Search among crystals that contain molybdenum for a given Debye temperature

Using SevenNet-l3i5 in SevenNet, candidates from 10 crystals that contain molybdenum are calculated in turn to find a Debye temperature of 260.1 K, within 7.0 K.

The candidates, with mean nearest-neighbour distance as known from earlier calculations:

| candidate | structure | mean nearest-neighbour distance (Å) |
|---|---|---|
| Ta2MoCN2 | Amm2 | 2.0595 |
| VMoC | R3m | 2.0523 |
| NbW2Mo2 | Cm | 2.7046 |
| TaNb4Mo5 | P4/mmm | 2.8058 |
| Rb4MoS4 | P-43m | 2.7970 |
| MoPb3O8 | Immm | 2.0543 |
| TaNbMo2 | P2/m | 2.7710 |
| Cr2Mo2C3 | C2/m | 1.9955 |
| Mo3As2P | R32 | 2.5202 |
| NbWMo2 | P2/m | 2.7335 |

Among crystals that contain molybdenum, a larger mean nearest-neighbour distance has mostly gone with a lower Debye temperature in earlier results, so that guides which candidate to try.

NbW2Mo2 is calculated first and gives 284.0 K. That is too high, so the next candidate should have a larger mean nearest-neighbour distance: Rb4MoS4, with 2.7970 Å, which gives 105.7 K. A linear estimate from the last two results points to a mean nearest-neighbour distance near 2.7170 Å. The closest remaining candidate is NbWMo2, at 2.7335 Å, which gives 285.4 K. A straight line through the last two results puts the target at a mean nearest-neighbour distance of about 2.7424 Å. Of those left, TaNbMo2 comes nearest (2.7710 Å) and gives 259.6 K. The search ends here, with this crystal as the answer.